Finding the biaxial strain in the (001) plane that gives MoSi2 (I4/mmm) a chosen basal-plane product of resistivity and mean free path

Using PBEsol in the unnamed code, we determine the biaxial strain in the (001) plane at which MoSi2 (I4/mmm) attains a basal-plane product of resistivity and mean free path of 63.38 ×10⁻¹⁶ Ω m², to within 0.80 ×10⁻¹⁶ Ω m². We compute this quantity only at -2.4, -1.2, 0, +1.2 and +2.4 %.

A first calculation at -2.4 % gives 49.16 ×10⁻¹⁶ Ω m². The search starts at one end of the range, where the value turns out too low. The remaining settings all lie on one side, and the run with -1.2 % returns 54.19 ×10⁻¹⁶ Ω m².

From a linear estimate, the target lies at about +1.0 %. The nearest setting we can use is +1.2 %, and it yields 63.50 ×10⁻¹⁶ Ω m². The result meets the tolerance, and no further runs are needed.